Searching crystals of four elements for a target maximum zone-centre phonon frequency without LO shift

Target: a maximum zone-centre phonon frequency without LO shift of 235.83 cm⁻¹ ± 30.00 cm⁻¹, among 14 crystals of four elements. Each maximum zone-centre phonon frequency without LO shift is calculated individually with RPBE in SIESTA. Earlier calculations give the following values of bulk modulus for the candidates.

```
candidate     structure  bulk modulus (GPa)
Zr4Co4Sb3As       P-43m                 134
ZnHgTeSe            R3m                  38
RbPb2PBr2         P-6m2                  25
CdHgSeS            P3m1                  41
Mg2Zn3Cd2Se7        R3m                  49
TiCdSO2          P4/mmm                 109
Li2PbSbN         P4/mmm                  48
Cs2TaNbO6        P4/mmm                 151
GaInBiAs           Pmm2                  37
TaNbAg2O6            R3                 120
Ba2NbAlO6         Fm-3m                 147
ScGaCu2O4         P-3m1                 125
MgAlHC           P4/mmm                 114
CsLaNF              R3m                  45
```

Among crystals of four elements, a higher bulk modulus has mostly gone with a higher maximum zone-centre phonon frequency without LO shift in earlier results. The search uses this to pick candidates.

For ScGaCu2O4, the first candidate, the calculated maximum zone-centre phonon frequency without LO shift is 681.00 cm⁻¹.

That is too high, so a crystal with a lower bulk modulus comes next: CdHgSeS, with a bulk modulus of 41 GPa. It gives 233.24 cm⁻¹.

It is the crystal that was looked for, found after two runs.